## The strain along [110] under uniaxial stress that gives InPd (CsCl type) a chosen mean nearest-neighbour distance

Task: find the strain along [110] under uniaxial stress at which the mean nearest-neighbour distance of InPd (CsCl type) reaches 2.8295 Å, within 0.0010 Å. Calculations with MACE-MPA-0 in MACE answer this. At -3, -2, -1 and 0 % a run is possible, and at no other setting.

The first run, at 0 %, gives 2.8508 Å.

Current value: too high. It is known that stretching a crystal usually moves its atoms apart. Accordingly, -2 % comes next and gives 2.8358 Å.

A straight line through the last two runs reaches the target near -2.8 %. The nearest available setting is -3 %, which gives 2.8288 Å.

This lies within the tolerance. Done in three runs.